### Which share of Hf replaced by Zr gives HfO2 (Pca2_1) the required lattice parameter a

PBEsol calculations in VASP locate the share of Hf replaced by Zr that gives HfO2 (Pca2_1) a lattice parameter a of 5.2056 Å, within 0.0030 Å. The available runs cover 0, 25, 50, 75 and 100 % and no settings in between.

We start at 75 % and obtain 5.2444 Å.

With the value too high and only one run done, we test 100 % to find the direction. It returns 5.2583 Å.

A linear estimate from the last two results points to roughly 5 %, so the next run goes to 0 %, the closest available setting, and returns 5.2048 Å.

The result lies within the tolerance, which ends the search after three runs.